Among 14 crystals of three elements, which one has a maximum zone-centre phonon frequency without LO shift of 122.79 cm⁻¹, to within 20.00 cm⁻¹? Candidates are calculated one after the other with PET-MAD-S 1.6 in UPET.

Values of the mean nearest-neighbour distance from earlier calculations are available for each candidate and are shown in the table below.

```
candidate         structure  mean nearest-neighbour distance (Å)
Sr2AsBr                R-3m                                3.140
Hf3TiC4              P4/mmm                                2.243
GeSb2Te4              I-4m2                                3.000
ScVMo2                 P2/m                                2.689
In2AsP                   Pm                                2.579
Ge2SnO6                C2/c                                1.771
NaCdP                P6_3mc                                2.652
AgIr2W               P4/mmm                                2.719
Ga5Tl3C6                 Pm                                2.064
CuAgSn                 R-3m                                2.610
CaCdF4                 Cmmm                                2.230
Zn2SeS                 R-3m                                2.575
TaSF2                P4/mmm                                2.110
BaZrO3     cubic perovskite                                2.275
```

For crystals of three elements, previous results indicate that the maximum zone-centre phonon frequency without LO shift is mostly lower where the mean nearest-neighbour distance is larger. The next candidate is chosen on this basis.

1. The search begins with AgIr2W. Its maximum zone-centre phonon frequency without LO shift is calculated to be 190.57 cm⁻¹.
2. The value lies above the target. The search therefore moves to GeSb2Te4, whose mean nearest-neighbour distance of 3.000 Å is larger, and obtains 119.14 cm⁻¹.

The value agrees with the target of 122.79 cm⁻¹ within the tolerance, so this crystal is the one being looked for.